Using r2SCAN in the unnamed code, I calculate the maximum zone-centre phonon frequency without LO shift of 10 crystals that contain magnesium one by one until one comes to 334.54 cm⁻¹, within 20.00 cm⁻¹.

The table below lists the mean nearest-neighbour distance of each candidate, taken from earlier calculations.

| candidate | mean nearest-neighbour distance (Å) |
|---|---|
| Mg2ZnHg3O6 (C2/m) | 2.01 |
| MgTiO3 (R3c) | 1.89 |
| Mg3BeTe4 (P-43m) | 2.61 |
| Mg2CuHg3O6 (C2/m) | 2.00 |
| Mg2AsH (P4/mmm) | 2.27 |
| Mg7ZnSe8 (Cmmm) | 2.71 |
| MgTeH2O5 (C2/c) | 1.56 |
| LaMg7 (P4/mmm) | 3.15 |
| LiMg7 (P-6m2) | 3.12 |
| MgCd3Se2S2 (P3m1) | 2.55 |

To pick candidates, I rely on what earlier results show for crystals that contain magnesium: those with a larger mean nearest-neighbour distance mostly have a lower maximum zone-centre phonon frequency without LO shift.

1. My first calculation is for MgTeH2O5, which gives 3336.11 cm⁻¹.
2. Too high. The next candidate should have a larger mean nearest-neighbour distance, so I pick LaMg7 (3.15 Å), which gives 247.59 cm⁻¹.
3. The last two results, joined by a straight line, point to a mean nearest-neighbour distance of about 3.11 Å. I pick LiMg7, the nearest remaining candidate with 3.12 Å, which gives 301.32 cm⁻¹.
4. The result is below the target. I therefore choose Mg7ZnSe8, with a smaller mean nearest-neighbour distance of 2.71 Å, and get 326.47 cm⁻¹.

With this result I have found the crystal I was looking for.